This search varies the strain along [001] under uniaxial stress for SiO2 (Pna2_1) until its minimum direct gap comes within 0.01 eV of 5.69 eV. Each run uses PBEsol in the unnamed code. Runs are possible only at -0.8, 0, +0.8 and +1.6 %.

The first try uses 0 % and yields 5.72 eV. That is too high. One run does not show which way to go, so a second run follows at -0.8 %. It gives 5.75 eV. A linear estimate places the target at about +0.80 %. Since +0.8 % is the nearest available setting, the next run uses it and gives 5.68 eV. This lies within the tolerance, so the search ends after three runs.